This search finds the biaxial strain in the (0001) plane for which the volume per atom of Sn4Se3S5 (P3m1) equals 22.287 Å³ within 0.070 Å³. Calculations: PBE+D3(BJ), GPAW 26.7.0. The available settings are -4.5, -3, -1.5 and 0 %. No other settings can be run.

A first calculation at -1.5 % returns 23.200 Å³.

The current value is too high, and stretching a crystal usually gives it more volume. We therefore try -3 % and get 22.742 Å³.

A straight line through the last two runs reaches the target near -4.5 %. The closest available setting is -4.5 %, which gives 22.252 Å³.

The result meets the tolerance. We stop here.